Here we look for a crystal with a minimum optical phonon frequency of 137.2 cm⁻¹, within 4.0 cm⁻¹, among 10 crystals of space group P3m1. One candidate at a time is calculated with PW91 using SIESTA. Before we start, let's look at the bulk modulus of each candidate, as found in earlier calculations.

| candidate | bulk modulus (GPa) |
|---|---|
| Si2SnC3 | 168 |
| MgSnN2 | 109 |
| HgCdTe2 | 39 |
| InBSbAs | 61 |
| CdHgTeS | 45 |
| Hg2SeS | 62 |
| Mg3TeSeS | 42 |
| Cd3TeSeS | 46 |
| AlIn2Sb2P | 46 |
| AlGaBiSb | 42 |

Among crystals of space group P3m1, those with a higher bulk modulus have mostly shown a higher minimum optical phonon frequency in earlier results. That rule guides the choice here.

As a first try, Cd3TeSeS gives 28.8 cm⁻¹. Because the result is too low, we choose Si2SnC3, whose bulk modulus of 168 GPa is higher. Its result is 134.5 cm⁻¹. This is the crystal we were looking for, so the search is finished.